Selecting among crystals of space group Pmmm by density

The goal is a density of 13.2 g/cm³, within 0.3 g/cm³, and the candidates are 10 crystals of space group Pmmm. Calculations with SevenNet-0 in SevenNet 0.13.0 are done for one candidate at a time.

The following table gives the mean atomic mass of every candidate. These values are known beforehand.

| candidate | mean atomic mass (u) |
|---|---|
| MnCoNi5Cu | 58.9 |
| Ni2PdPt | 104.7 |
| MgZnCd2S4 | 55.3 |
| HfSi2SnO8 | 40.1 |
| AlCuPd2 | 75.8 |
| BaSrZrRuO6 | 51.3 |
| MgHfB4 | 41.0 |
| Fe2PdPt | 103.3 |
| Si3GeO8 | 23.7 |
| Cs2CdPbBr3Cl3 | 93.1 |

Among crystals of space group Pmmm, a higher mean atomic mass has mostly gone together with a higher density in earlier results, and the search uses this to choose the next candidate.

Starting with Cs2CdPbBr3Cl3, the calculated density is 4.2 g/cm³.

That is too low. A candidate with a higher mean atomic mass is needed, so Ni2PdPt (104.7 u) comes next and gives 13.0 g/cm³.

That value is close enough to 13.2 g/cm³, so this crystal is the one sought, found after two runs.